The minimum direct gap of crystals of three elements: locating a target value

Which of the 13 crystals of three elements has a minimum direct gap of 1.966 eV? A result within 0.100 eV is accepted, and the minimum direct gap is obtained for each candidate separately from G0W0@PBE calculations in ABINIT. The calculations were performed on structures previously relaxed with PBEsol. The following table gives the known mean atomic mass of every candidate.

\begin{tabular}{lr}
\hline
candidate & mean atomic mass (u) \\
\hline
AlInP2 (P-4m2) & 51 \\
YAlO3 (cubic perovskite) & 33 \\
CsPbI3 (cubic perovskite) & 144 \\
GaAlP2 (P3m1) & 40 \\
HfSiC2 (P3m1) & 58 \\
BaSrO2 (P4/mmm) & 64 \\
Li3ClO (Pm-3m) & 14 \\
LaYS3 (P3m1) & 65 \\
KNbO3 (Amm2) & 36 \\
Zn3Te2S (P3m1) & 81 \\
LaAlO3 (P3m1) & 43 \\
Mg3Te2Se (P-6m2) & 68 \\
ScGaN2 (R-3m) & 36 \\
\hline
\end{tabular}

Among crystals of three elements, a higher mean atomic mass has mostly been found to go with a smaller minimum direct gap. The choice of candidates is guided accordingly.

LaAlO3 is calculated first. The result is 3.832 eV. Since the result exceeds the target, the next candidate should have a higher mean atomic mass. Zn3Te2S is chosen (81 u), and 0.972 eV is obtained. From a linear estimate based on the last two results, the target should be met at a mean atomic mass near 68 u. The closest candidate left is Mg3Te2Se, with 68 u, for which 2.057 eV is obtained. This crystal meets the target within the tolerance, and no further candidates are examined after three runs.